Which of 13 crystals of three elements has a density of 4.058 g/cm³, within 0.100 g/cm³? We calculate the density for one candidate at a time, with PET-OMAD-S in UPET 0.3.1. The table gives the known mean atomic mass of each candidate.

| candidate | mean atomic mass (u) |
|---|---|
| SrPb3S4 (Pm-3m) | 105 |
| Ba2ClF3 (Pn-3m) | 61 |
| Si2Ge3Sn3 (Pmm2) | 79 |
| B6Sb5P (P31m) | 59 |
| AlGa4Sb5 (Imm2) | 91 |
| InBiS2 (P-6m2) | 97 |
| MgCd2S3 (Imm2) | 58 |
| Ba3PbF8 (Pm-3m) | 64 |
| Y3ZrB8 (P6/mmm) | 37 |
| In3Sb2As (I-4m2) | 110 |
| Ga2BP3 (Cc) | 41 |
| Sb4Te5Se (C2/m) | 120 |
| CoNi3Si8 (Pm-3m) | 38 |

The choice follows a trend from earlier results for crystals of three elements: a higher mean atomic mass mostly comes with a higher density.

First we calculate AlGa4Sb5. We get 5.304 g/cm³. This is too high. So we pick a crystal with a lower mean atomic mass: MgCd2S3, with 58 u. It gives 3.990 g/cm³. This is within the tolerance of the target, and the search stops after two runs.